Among 10 point defects in crystals that contain titanium, one with a defect formation energy of 2.50 eV within 0.30 eV is sought. PBE calculations in VASP 6.6.1, one candidate at a time. From previous calculations, the candidates have the following outward shifts of the neighbours:

\begin{tabular}{lrrr}
\hline
candidate & crystal structure & defect & mean outward shift of neighbours (Å) \\
\hline
Ti3IrSi4 & Pmc2\_1 & Ti vacancy (site 3 of 3), cell of 31 atoms & -0.120 \\
Ti3NbO8 & Pmm2 & Ti vacancy (site 1 of 3), cell of 23 atoms & 0.310 \\
HfTi2TaSi8 & Pm & Si vacancy (site 3 of 8), cell of 23 atoms & -0.023 \\
LiTiFeO4 & Imm2 & Ti-on-Fe antisite, cell of 28 atoms & -0.048 \\
HfTiN2 & Cm & Ti vacancy (site 1 of 3), cell of 23 atoms & 0.092 \\
HfTiO4 & Pmn2\_1 & Ti vacancy, cell of 23 atoms & 0.400 \\
HfTiPb2O6 & P4mm & O vacancy (next to 1 Hf), cell of 29 atoms & 0.305 \\
HfTi2N3 & I4/mmm & Ti-on-Hf antisite, cell of 30 atoms & -0.029 \\
Ba3Ti2TaO9 & P4/mmm & Ba vacancy (site 1 of 2), cell of 29 atoms & 0.037 \\
HfTiTa2Si8 & Pm & Ta vacancy (site 1 of 2), cell of 23 atoms & -0.101 \\
\hline
\end{tabular}

Among point defects in crystals that contain titanium, those with a larger outward shift of the neighbours have mostly had a higher defect formation energy in earlier results, which guides the search. The first candidate, the Ti vacancy in Ti3NbO8, gives 8.67 eV. The result is too high, which points to a smaller outward shift of the neighbours. The next candidate is therefore the Ti vacancy in HfTiN2, with an outward shift of the neighbours of 0.092 Å, and it gives 2.46 eV. Close enough to 2.50 eV, so this is the crystal sought.